Using PBEsol in Quantum ESPRESSO, I searched for the strain along [001] under uniaxial stress at which the Fermi velocity of YNbCoAu (Amm2) equals 3.457 ×10⁵ m/s, within a tolerance of 0.006 ×10⁵ m/s. As it stands, we can compute results at -1.5, -0.75, 0, +0.75 and +1.5 % and at no other settings.

At 0 %, the first calculation gave 3.435 ×10⁵ m/s. The result is too low, but a single run cannot indicate the direction. A second run at −0.75 % gave 3.399 ×10⁵ m/s.

A linear estimate based on the last two runs gives about +0.46 %, so I took the nearest available setting, +0.75 %. It gave 3.460 ×10⁵ m/s. As this is within the tolerance, no further runs were needed. The search took three runs in total.